Screening of crystals that contain carbon for a target refractive index

One of 14 crystals that contain carbon is to be identified whose refractive index comes to 2.662, within 0.050. The candidates are calculated in turn with PBEsol in VASP.

The following table lists the candidates together with their band gap, taken from earlier calculations.

| candidate | structure | band gap (eV) |
|---|---|---|
| SiSn2C3 | Cmc2_1 | 2.238 |
| NaCdCO3F | P-6m2 | 2.093 |
| K2CaC2O6 | R-3m | 4.400 |
| CdCS3 | R-3c | 0.633 |
| SiC | zinc blende | 1.235 |
| Al4CN2O | I-42m | 1.854 |
| MgCO3 | R-3c | 4.965 |
| CuAg2C3S3N3 | Cm | 2.040 |
| CdCO3 | R-3c | 2.763 |
| K2SrC2O6 | R-3m | 3.928 |
| Zr2CN4 | P-3m1 | 2.017 |
| PbCO3 | Pnma | 3.243 |
| ZrCO4 | I4_1/amd | 4.192 |
| CuTeCN | R3m | 1.392 |

Earlier results for crystals that contain carbon show that those with a larger band gap mostly have a lower refractive index. This guides the choice of the next candidate. For Al4CN2O, the first candidate, the calculation gives 2.262. Being below the target, the result points to a crystal with a smaller band gap. For CdCS3, with 0.633 eV, the calculation gives 2.817. A straight line through the last two results places the target at a band gap of about 0.974 eV. Of the remaining candidates, SiC comes nearest (1.235 eV), and it gives 2.659. Since this crystal matches the target of 2.662, the search concludes with it.